We calculate the bulk modulus of 13 crystals that contain aluminium with PET-OMAD-S in UPET 0.3.1, one candidate at a time, until one comes within 5.00 GPa of 44.70 GPa. The table below lists the mean nearest-neighbour distance of each candidate, taken from earlier calculations.

| candidate | structure | mean nearest-neighbour distance (Å) |
|---|---|---|
| Al3GaAu2 | Pn-3m | 2.61 |
| AlInCu2Se4 | I-4 | 2.42 |
| Sr2AlCdHg4 | R-3m | 3.13 |
| Al3Cu2Ag | P2/m | 2.59 |
| AlCo | P2_13 | 2.36 |
| Al2Ga2Se5S | Cm | 2.40 |
| Al2GaIn3N6 | P3m1 | 2.00 |
| Al2Ga4P3N3 | P3m1 | 2.06 |
| AlInTe2 | I4/mcm | 2.82 |
| Al2GaSb2As | P3m1 | 2.55 |
| Al3Cu | Cu3Au type | 2.75 |
| TaAl7CuW2 | Cm | 2.62 |
| LiAlSn | half-Heusler | 2.76 |

For crystals that contain aluminium, earlier calculations suggest that as mean nearest-neighbour distance rises, bulk modulus tends to fall. The choice of the next candidate follows this trend. The first candidate is AlInCu2Se4, and its bulk modulus comes out at 64.61 GPa. We need to come down, so we try Al2GaSb2As, whose mean nearest-neighbour distance of 2.55 Å is larger. The calculation gives 53.96 GPa. A linear estimate from the last two results points to a mean nearest-neighbour distance of roughly 2.66 Å. We take TaAl7CuW2, at 2.62 Å the nearest one left, and obtain 148.02 GPa. The rule of thumb did not hold for TaAl7CuW2, whose result moved away from the target. So mean nearest-neighbour distance alone does not decide it. We need to come down, so we try Sr2AlCdHg4, whose mean nearest-neighbour distance of 3.13 Å is larger. The calculation gives 42.82 GPa. This is the crystal we were looking for, and the search ends here.